For Si3Ge4Sn (Amm2), the pressure is sought that gives a density of 4.412 g/cm³ to within 0.010 g/cm³. Each setting is evaluated with GFN1-xTB in tblite. Calculations are available only at 0, 1, 2, 3 and 4 GPa, so the question can be answered only for these settings.

For the first run, at 0 GPa, the value obtained is 4.245 g/cm³. Given that pressure raises the density, and that the present value is too low, the setting 2 GPa follows. Its result is 4.356 g/cm³.

From a straight line through the latest two points, the target is expected at about 3.0 GPa. The next run therefore uses 3 GPa, the closest available setting, and yields 4.407 g/cm³. The result is close enough to the target value of 4.412 g/cm³, so the search ends after three runs.